Target effective hole mass within crystals that contain selenium: candidate search

Which of 8 crystals that contain selenium has an effective hole mass of 0.442 mₑ, within 0.010 mₑ? Candidates are calculated one after another with PBEsol+D3(BJ) in SIESTA. Prior to these calculations, the structures had been relaxed with r2SCAN+D3(BJ). The table below lists the minimum direct gap of every candidate, as obtained in earlier calculations.

| candidate | minimum direct gap (eV) |
|---|---|
| GaIn3Se2S2 (R3m) | 0.506 |
| Ga7InSe7S (P3m1) | 0.872 |
| GaInSe2 (P-6m2) | 0.540 |
| Hg3AsSe3SI (P6_3mc) | 1.461 |
| Ga4TeSe2S (P3m1) | 0.470 |
| Al4TeSe2S (P3m1) | 1.354 |
| Ga4SeS3 (Cm) | 1.371 |
| In4Se3S (Pm) | 0.440 |

The choice is guided by a trend seen in earlier results for crystals that contain selenium: the minimum direct gap and the effective hole mass mostly rise together. The search starts with Ga4TeSe2S, for which 0.255 mₑ is obtained. Since the value is too low, Ga7InSe7S is calculated next for its larger minimum direct gap of 0.872 eV. The result is 0.268 mₑ. Too low. A larger minimum direct gap is chosen next, that of Ga4SeS3 (1.371 eV), which yields 0.372 mₑ. This is too low, so a crystal with a larger minimum direct gap is taken next: Hg3AsSe3SI, with 1.461 eV. It gives 1.277 mₑ. For the target of 0.442 mₑ, the search was concluded without a result. It is inferred from the computed values and the search rule that a minimum direct gap between 1.371 eV and 1.461 eV would be needed. No untried candidate is found in that window. The closest computed value, 0.372 mₑ, belongs to Ga4SeS3.